## Finding a target transverse speed of sound among crystals of space group I-4

We look for a crystal with a transverse speed of sound of 1.593 km/s within 0.040 km/s among 11 crystals of space group I-4. Each candidate gets its own PET-OMAD-S calculation in UPET.

For each candidate, the mean atomic mass is already known:

| candidate | mean atomic mass (u) |
|---|---|
| TiSnS4 | 49.1 |
| Li2AlGaTe4 | 77.6 |
| Si2Ge4SnPb | 84.1 |
| NaSrLiGeS4 | 39.8 |
| BaSrWMoO8 | 52.7 |
| ZnGa2Se4 | 74.4 |
| Al2CuAgS4 | 44.2 |
| Si9Sn | 37.1 |
| Li2AlInSe4 | 58.9 |
| Ca2WMoO8 | 40.7 |
| HfZnCu2Se4 | 85.9 |

Earlier results on crystals of space group I-4 guide the search. In that group, crystals whose mean atomic mass is higher mostly have a lower transverse speed of sound. The search begins with NaSrLiGeS4 and obtains 2.055 km/s. That is too high, so we take a crystal with a higher mean atomic mass: BaSrWMoO8, with 52.7 u. It gives 2.200 km/s. The rule of thumb fails for BaSrWMoO8: its result moves away from the target. The mean atomic mass is not all that counts, and the search continues. We need a higher mean atomic mass and take ZnGa2Se4, with 74.4 u. It returns 2.264 km/s. With ZnGa2Se4, the value moves the wrong way, which shows that the mean atomic mass is not the only factor. We keep searching. Since the value is too high, we choose HfZnCu2Se4, with a higher mean atomic mass of 85.9 u, and obtain 1.585 km/s. The result satisfies the target 1.593 km/s, so the search ends here. It takes four runs.